Which share of Pd replaced by Pt gives La2Al3Ga3Pd4 (P6/mmm) a volume per atom of 18.413 Å³, within 0.006 Å³? Each run is a PET-MAD-S 1.6 calculation in UPET. Only the settings 0, 25, 50, 75 and 100 % are open for runs.

Run 1 at 100 % yields 18.532 Å³.

With the first run at one end of the range and its value too high, there is only one direction left to search. 50 % comes next and yields 18.435 Å³.

Continuing in the same direction to 25 % gives 18.412 Å³.

This is within the tolerance, so the search ends.